## Screening of crystals that contain indium by Young's modulus

Target: Young's modulus of 34.58 GPa, within 0.30 GPa, among 10 crystals that contain indium. Method PBE+D3(BJ), program unnamed, one candidate per run. For reference, the formation energy of each candidate, known from previous calculations, is tabulated here.

| candidate | structure | formation energy (eV/atom) |
|---|---|---|
| GaInS2 | R3m | −0.64 |
| Ga3InSeS3 | P3m1 | −0.64 |
| GaIn3SeS3 | Pm | −0.58 |
| InTe | R3m | −0.27 |
| GaInS2 | P-6m2 | −0.64 |
| Ga3InSe4 | P2_1/m | −0.52 |
| Ga3InTe4 | P3m1 | −0.29 |
| GaInSe2 | R3m | −0.50 |
| Ga3InSe2S2 | P3m1 | −0.60 |
| GaInTe2 | R3m | −0.27 |

For crystals that contain indium, a higher formation energy has mostly been found together with a lower Young's modulus in earlier results. The next candidate was selected on this basis. For GaInS2 (R3m), taken first, the Young's modulus is found to be 48.40 GPa. Too high. Next is InTe, whose formation energy is higher (−0.27 eV/atom). Result: 34.40 GPa. This matches the target within the tolerance, and the search ends with this crystal.